Finding a crystal with a chosen Fermi velocity among crystals that contain tungsten

Aim: a crystal among 8 crystals that contain tungsten with a Fermi velocity of 4.81 ×10⁵ m/s, within 0.09 ×10⁵ m/s. Method: optB86b-vdW in VASP 6.6.1, one candidate at a time. The geometries had been relaxed with PBE before I ran these calculations. Known beforehand is the mean atomic mass of each candidate, as listed here:

```
candidate        mean atomic mass (u)
HfAlWC (R3m)                      100
TiAlWC (R3m)                       68
TaW2 (Fmmm)                       183
ZrWN2 (P-3m1)                      76
AlWN2 (P3m1)                       60
CoWSi2 (P4/mmm)                    75
TaAlWC (R3m)                      101
IrW (Pmma)                        188
```

Guide for the search: among crystals that contain tungsten, earlier results show that a higher mean atomic mass mostly comes with a higher Fermi velocity.

1. My first calculation is for ZrWN2. It gives 3.75 ×10⁵ m/s.
2. Since the result falls short of the target, I choose TaAlWC, with a higher mean atomic mass of 101 u. It yields 3.77 ×10⁵ m/s.
3. With the result below the target, I go to a higher mean atomic mass and calculate TaW2 (183 u). It gives 7.53 ×10⁵ m/s.

After three runs I end the search here. By the results so far and the rule I followed, the mean atomic mass of the wanted crystal should lie between 101 u and 183 u. None of the remaining candidates has a value in that range. The nearest I came was 3.77 ×10⁵ m/s, for TaAlWC.